At which biaxial strain in the (001) plane does the density of KTaO3 (cubic perovskite) come to 6.87 g/cm³, within 0.02 g/cm³? Calculations with PBE, run in GPAW, are used to answer this. No settings other than -2, -1, 0, +1 and +2 % are available for runs.

A first run at 0 % gives 6.81 g/cm³. So far the result is too low. It is known that stretching a crystal usually lowers its density. The next setting was therefore -2 %, which gave 7.03 g/cm³. A straight line through the last two runs reaches the target at about -0.5 %. The nearest available setting, -1 %, gives 6.92 g/cm³. -1 % and 0 % are neighbouring settings. The target of 6.87 g/cm³ lies between their results, but neither is within the tolerance. The closest is -1 %, with 6.92 g/cm³. Linear interpolation between the two results puts the target at about -0.5 %.